**Finding the biaxial strain in the (001) plane that gives MnFeNi9Pt (P4mm) the mean nearest-neighbour distance we want**

Our goal here is a mean nearest-neighbour distance of 2.4842 Å for MnFeNi9Pt (P4mm), within 0.0006 Å. We vary the biaxial strain in the (001) plane and calculate each setting with SevenNet-l3i5 in SevenNet 0.13.0. The runs are limited to -3.6, -2.4, -1.2 and 0 %, and nothing in between.

Our first try is at -2.4 %, and it comes out at 2.4674 Å. Right now we are too low. Here the physics helps: stretching a crystal usually moves its atoms apart. That points us to -1.2 %, which gives 2.4841 Å. That falls inside the tolerance around the target, and we are done after two runs.